# Target band gap within a group of crystals of space group Pnma

Target: a band gap of 4.097 eV, within 0.100 eV. Candidates: 9 crystals of space group Pnma. Each is calculated in turn with PBEsol in CP2K.

The table below gives the formation energy of every candidate. These values come from earlier calculations.

```
candidate  formation energy (eV/atom)
SrSnO3                         -2.219
CsPbBr3                        -1.483
HfSi                           -0.918
CaHfTe3                        -1.159
NiSi                           -0.569
CaTiO3                         -3.274
LaVO3                          -2.980
SrHfO3                         -3.544
TiPtSi                         -1.082
```

For crystals of space group Pnma, earlier results indicate that the band gap is mostly smaller where the formation energy is higher. The search uses this to decide which candidate to try.

The search starts with LaVO3. The result is 0.000 eV. This is too low. The next candidate is SrHfO3, whose formation energy is lower, at -3.544 eV/atom. It gives 4.166 eV. This is the crystal searched for. The search ends.